Finding the biaxial strain in the (100) plane that gives Li4TaAlO6 (Amm2) a chosen density

This section searches for the biaxial strain in the (100) plane that gives Li4TaAlO6 (Amm2) a density of 4.32 g/cm³, within 0.02 g/cm³, using PBEsol in VASP 6.6.1. Runs are limited to -3, -1.5, 0, +1.5 and +3 %, and no other setting can be chosen.

We start at +3 % and obtain 4.17 g/cm³. The current value is too low. Since stretching a crystal usually lowers its density, the next setting has to lie on the side that corrects this, which is +1.5 %. It gives 4.26 g/cm³. From a straight line through the last two points, the target should lie near +0.5 %. The nearest setting we can use is 0 %, and it gives 4.36 g/cm³. No available setting meets the tolerance. The neighbouring settings 0 % and +1.5 % bracket the target of 4.32 g/cm³, yet both miss it. Of these, 0 % comes closest with 4.36 g/cm³. Interpolating linearly between their results puts the target at about +0.6 %.